The target is a lattice parameter b of 4.234 Å for Ge3SnTeSe3 (Pm), to within 0.020 Å. The setting varied is share of Ge replaced by Pb, and each run uses rVV10 in the unnamed code. Of all possible settings, only 0, 16.7, 50 and 83.3 % are covered by calculations.

At 83.3 %, the starting point, the result is 4.411 Å. Too high a value at the very first setting, which lies at one end of the range, leaves settings on one side only. Of these, 16.7 % is tried next and gives 4.130 Å. Drawing a straight line through the two latest results puts the target near 41 %. At 50 %, the nearest setting, the result is 4.245 Å. That result meets the target of 4.234 Å within the tolerance, so no further runs are needed.